For MgGeO3 (P4mm), we search for the pressure that gives a minimum direct gap of 4.63 eV within 0.01 eV, using G0W0@LDA in ABINIT. We take the crystal structures from relaxations carried out with PBE+D3(BJ). The data set contains runs at 0, 0.5, 1 and 1.5 GPa only.

We start at 0 GPa and obtain 4.53 eV.
A value that is too low at the outermost setting leaves only one direction open. The search therefore tries 1 GPa next and obtains 4.62 eV.
The result is close enough to the target, and no further run is needed.